Among 13 crystals that contain oxygen, a crystal with a band gap of 3.6 eV, within 0.2 eV, is sought. Each candidate is calculated in turn with r2SCAN using the unnamed plane-wave code. Each candidate is listed below with its mean atomic mass, which is already known.

| candidate | mean atomic mass (u) |
|---|---|
| CdO2 (Pn-3m) | 48.14 |
| SrO2 (I4/mmm) | 39.87 |
| Cs2O2 (Immm) | 74.45 |
| SiO2 (Ia-3) | 20.03 |
| Sn2O (rutile) | 84.47 |
| Sb2O3 (Fd-3m) | 58.30 |
| Ta2O5 (Cmmm) | 63.13 |
| SiO2 (Fd-3m) | 20.03 |
| AgO2 (C2/m) | 46.62 |
| Zn3SO2 (I-4m2) | 43.37 |
| Sn3O2 (P-3m1) | 77.63 |
| LaOF (P4/nmm) | 57.97 |
| Zr3O (P6_3/mmc) | 72.42 |

Earlier results for crystals that contain oxygen show that a higher mean atomic mass mostly comes with a smaller band gap. This trend guides the choice of candidates.

First, LaOF is calculated. Its band gap is 5.0 eV. Too high. Moving to a higher mean atomic mass, the next candidate is Zr3O (72.42 u), with a result of 0.0 eV. Linear estimation from the last two results places the target near a mean atomic mass of 62.02 u. The closest remaining candidate is Ta2O5, at 63.13 u, which gives 2.7 eV. Drawing a straight line through the two latest results gives a mean atomic mass of roughly 60.03 u. Among the candidates left, Sb2O3 (58.30 u) is closest and gives 3.7 eV. The result agrees with the target of 3.6 eV within the tolerance. The search ends with this crystal.